# Search for a target bulk modulus among crystals that contain lead

Which of 11 crystals that contain lead has a bulk modulus of 35 GPa, within 3 GPa? The bulk modulus is calculated with vdW-DF-cx in SIESTA, one candidate at a time. For each candidate, the formation energy is known from earlier calculations:

\begin{tabular}{lrr}
\hline
candidate & structure & formation energy (eV/atom) \\
\hline
Sn2PbSe2S & P3m1 & -0.6215 \\
Sr3PbO & Pm-3m & -1.7166 \\
TiPbSeO2 & P4/mmm & -1.8032 \\
Li2SnPb & P4/mmm & -0.3224 \\
Ca3PbO & Pm-3m & -1.7726 \\
GeSnPb2 & P-4m2 & 0.2630 \\
Pb4Bi2O & I4/mmm & -0.2709 \\
BaNb2PbO6 & Fm-3m & -2.7143 \\
Mg2Pb & antifluorite & -0.0618 \\
YPbPTe & P4/mmm & -0.7838 \\
Ba3PbO & Pm-3m & -1.6342 \\
\hline
\end{tabular}

Earlier results for crystals that contain lead show that those with a higher formation energy mostly have a lower bulk modulus. This trend guided the choice of candidates. The first candidate is TiPbSeO2, with a bulk modulus of 116 GPa. The target lies below this value, so Mg2Pb, at a higher formation energy of −0.0618 eV/atom, is calculated next: 42 GPa. The last two results, joined by a straight line, point to a formation energy of about 0.1029 eV/atom. GeSnPb2, at 0.2630 eV/atom, is the closest left and gives 37 GPa. The crystal matches the target of 35 GPa. The search ends after three runs.